Sought here is a crystal among 10 crystals that contain zinc with a Young's modulus of 59.95 GPa, within 5.00 GPa. Values come from MACE-MPA-0 in MACE, one candidate at a time. Earlier calculations give the volume per atom of each candidate:

| candidate | structure | volume per atom (Å³) |
|---|---|---|
| Mn6ZnAlC2 | P4/mmm | 11.4 |
| Mg3Zn2CdSe6 | P3m1 | 26.5 |
| MgZn2O3 | P6_3mc | 12.3 |
| CaZn2CdO4 | P3m1 | 14.9 |
| Mg4Zn3HgTe6Se2 | Cm | 31.3 |
| Mg3ZnSe4 | P-6m2 | 24.7 |
| MgZn5Se6 | P3m1 | 24.3 |
| MgZnO2 | R3m | 12.3 |
| Mg2ZnCdO4 | C2 | 10.8 |
| ZnHgS2 | P-6m2 | 23.5 |

The choice is guided by earlier results for crystals that contain zinc: where the volume per atom is larger, the Young's modulus is mostly lower.

With Mg4Zn3HgTe6Se2 as the starting point, the result is 41.19 GPa. Too low. Turning to a smaller volume per atom, the next candidate is Mg3Zn2CdSe6 (26.5 Å³), which gives 48.88 GPa. With the value too low, Mg3ZnSe4 is tried next for its smaller volume per atom of 24.7 Å³. Result: 50.19 GPa. Drawing a straight line through the last two points suggests a volume per atom of roughly 11.3 Å³, so Mn6ZnAlC2 (11.4 Å³) is next. It gives 224.66 GPa. From the last two results, a straight line points to a volume per atom near 24.0 Å³. Running MgZn5Se6, at 24.3 Å³, gives 62.89 GPa. The search ends here, after five runs: this crystal meets the target, 59.95 GPa.